For Li2AlGaO4 (C2/m), the biaxial strain in the (001) plane is varied until the band gap comes to 4.43 eV within 0.01 eV. Method: PBEsol, program: CP2K. Calculations can be carried out at 0, +1, +2 and +3 % and at no other settings.

The first run is made at 0 %. Result: 4.49 eV.

Since the first run, at the outermost setting, came out too high, the search is confined to the settings on one side of it. The next run, at +2 %, gave 4.36 eV.

By a straight line through the two latest results, the target lies at about +0.9 %. The run at +1 %, nearest to it, gives 4.43 eV.

This meets the target of 4.43 eV within the tolerance. No further runs were made.